Which of 15 crystals that contain tin has a band gap of 0.8 eV, within 0.1 eV, is determined by calculating the band gap for one candidate at a time with HSE06 in VASP. Before these calculations, the structures were relaxed with PBEsol. Known values of mean atomic mass for all candidates are given in the following table.

```
candidate         mean atomic mass (u)
Hg4SnTeS4 (R3m)                  117.7
Ge3Sn3N8 (R-3m)                   49.0
ZnSnO3 (R3c)                      46.4
Ge5Sn3 (Pm)                       89.9
GeSnTe2 (C2)                     111.6
Sn3Se2S2 (P-1)                    82.6
SiGeSn2O8 (Pm)                    38.8
HfSnN2F2 (P-4m2)                  60.5
SnPbC2 (P3m1)                     87.5
ZnHgSnSe3S (P1)                   93.4
Mg2SnS3 (Immm)                    43.9
Si4Ge3Sn (Pm)                     56.1
ZrSnS4 (Pc)                       56.4
Cd2GeSnP4 (Aem2)                  67.5
SiGeSn2 (P3m1)                    84.5
```

The choice is guided by earlier results for crystals that contain tin, in which a higher mean atomic mass mostly came with a smaller band gap.

The first candidate is Ge3Sn3N8, with a calculated band gap of 2.1 eV.

With the result too high, Sn3Se2S2 is calculated next, as its mean atomic mass of 82.6 u is higher. The value obtained is 0.0 eV.

From a straight line through the two most recent points, a mean atomic mass of about 69.8 u is expected to meet the target. Among those left, Cd2GeSnP4 (67.5 u) is nearest, and its result is 0.9 eV.

This result is close enough to 0.8 eV, and the crystal is taken as the one sought. In total, three runs were made.